## Locating a prescribed mean nearest-neighbour distance within crystals of space group I-42m

The aim is to find, among 11 crystals of space group I-42m, one with a mean nearest-neighbour distance of 2.0370 Å, within 0.0200 Å. Candidates are calculated one after the other with PBEsol in VASP 6.6.1. Candidates, with their mean atomic mass as already known:

| candidate | mean atomic mass (u) |
|---|---|
| Zr2HfVO8 | 45.0 |
| Zr4HF3 | 52.9 |
| Zn3CdO4 | 46.6 |
| Li3VO4 | 17.0 |
| CdAu2SiS4 | 82.8 |
| Sc2ZrPbO6 | 48.4 |
| CdAu2SnS4 | 94.2 |
| Na2CaSiO4 | 22.3 |
| CaAg2SiO4 | 43.5 |
| Ga4SbAs2P | 72.7 |
| MnAg2GeTe4 | 106.7 |

Earlier results for crystals of space group I-42m show that those with a higher mean atomic mass mostly have a larger mean nearest-neighbour distance. This guides the choice of candidates. For CaAg2SiO4, the first candidate, the mean nearest-neighbour distance is 1.9058 Å. The result falls short of the target. Next comes Zr4HF3, whose mean atomic mass is higher at 52.9 u. Result: 2.0281 Å. This matches 2.0370 Å within the tolerance. The search ends here.